The density of NaN3 (R-3m) was to be brought to 1.876 g/cm³, within 0.005 g/cm³, by choosing the biaxial strain in the (0001) plane. Each run used r2SCAN in VASP. Runs were possible only at -1.6, -0.8, 0, +0.8 and +1.6 %.

At 0 %, the first run gave 1.903 g/cm³. The last value came out too high. As stretching a crystal usually lowers its density, the appropriate side was clear, and +0.8 % produced 1.879 g/cm³. The result fell inside the tolerance, so no further runs were made. The search took two runs.